Which of 10 crystals that contain germanium has a density of 4.823 g/cm³, within 0.060 g/cm³? The density was calculated with Tersoff in LAMMPS 22 Jul 2025, one candidate at a time. The mean atomic mass of every candidate is already known and is listed below.

```
candidate       mean atomic mass (u)
Si3Ge2 (Cm)                       46
SiGe2 (P3m1)                      58
SiGe (Amm2)                       50
Si5Ge2 (Cm)                       41
SiGe3 (P2_1/m)                    61
Si3Ge (R3m)                       39
SiGe4 (Imma)                      64
Si5Ge3 (P3m1)                     45
SiGe (R-3m)                       50
Si3Ge (P-4m2)                     39
```

The choice is guided by earlier results for crystals that contain germanium. In these, crystals with a higher mean atomic mass mostly also have a higher density.

1. The first candidate is Si5Ge3, whose density comes out at 3.550 g/cm³.
2. Below the target, so the search turns to a higher mean atomic mass. For SiGe4, with a mean atomic mass of 64 u, the result is 4.794 g/cm³.

So this is the crystal we were after, and no further candidates need checking.